We sought the biaxial strain in the (10-10) plane at which the mean nearest-neighbour distance of Ta6CN2 (P312) reaches 2.1676 Å, within 0.0005 Å, using r2SCAN calculations in VASP. Runs are available at -1.6, -0.8, 0, +0.8 and +1.6 % and at no other settings.

At 0 %, the calculated value is 2.1635 Å.

The current value is too low. As stretching a crystal usually moves its atoms apart, the appropriate next setting is +1.6 %, and this yields 2.1675 Å.

With the target of 2.1676 Å now matched within the tolerance, the search ends after two runs.